The task is to find, among 10 crystals that contain carbon, one whose volume per atom is 12.516 Å³ within 0.200 Å³. Calculations use r2SCAN+rVV10 in VASP, one crystal at a time. Each candidate's mean atomic mass is known beforehand, as listed below.

```
candidate           mean atomic mass (u)
VBiC2 (R3m)                         71.0
ZrSi2C3 (P3m1)                      30.6
NbGaC2 (R3m)                        46.7
Hf3C2 (R-3m)                       111.9
Ti3GaC2 (P6_3/mmc)                  39.6
Ti2CO2 (I-4m2)                      27.9
GeSnC2 (R3m)                        53.8
MgBeC4 (Cmmm)                       13.6
SnC (P6_3/mmc)                      65.4
HfTaNb2C2 (P3m1)                    94.9
```

The choice is guided by earlier results for crystals that contain carbon: where the mean atomic mass is higher, the volume per atom is mostly larger as well. Calculated first, VBiC2 has a volume per atom of 17.209 Å³. The result exceeds the target, so the search moves to a lower mean atomic mass: Ti2CO2 (27.9 u) yields 12.422 Å³. This is the crystal that was sought, and the search ends.